Finding the right biaxial strain in the (100) plane for a target mean nearest-neighbour distance of GaAsP2Se6 (P2_1)

Using PBEsol in VASP 6.6.1, we search for the biaxial strain in the (100) plane that gives GaAsP2Se6 (P2_1) a mean nearest-neighbour distance of 2.302 Å, within a tolerance of 0.001 Å. Only the settings -2, -1, 0, +1 and +2 % can actually be computed here.

We start at 0 % and get 2.296 Å. The value is too low, and one run alone does not show the direction, so we add a run at -2 %. Result: 2.302 Å. This is within the tolerance, and no further runs are needed.